**Screening crystals of three elements by Debye temperature**

Target: a Debye temperature of 292 K, tolerance 10 K, among 8 crystals of three elements. The calculations use MACE-MPA-0 in MACE and treat one candidate at a time.

The table lists the mean nearest-neighbour distance of every candidate, taken from earlier calculations.

```
candidate,structure,mean nearest-neighbour distance (Å)
TiTaSi2,P-6m2,2.635
Cr2Fe2C,P4/mmm,2.024
SbBrO2,P4/mmm,2.149
Si4SnC5,I-4m2,1.933
Ga3AsP2,I-4m2,2.407
Al4GaAs5,Cm,2.476
Ta3NbRu4,I4/mmm,2.727
ZrInN2,P4/mmm,2.328
```

The choice follows a trend seen in earlier results for crystals of three elements. Those with a larger mean nearest-neighbour distance mostly have a lower Debye temperature. The first candidate is ZrInN2, with a Debye temperature of 438 K. That is too high, so the next candidate has a larger mean nearest-neighbour distance: TiTaSi2, at 2.635 Å. It gives 283 K. This is the crystal sought. The search takes two runs in all.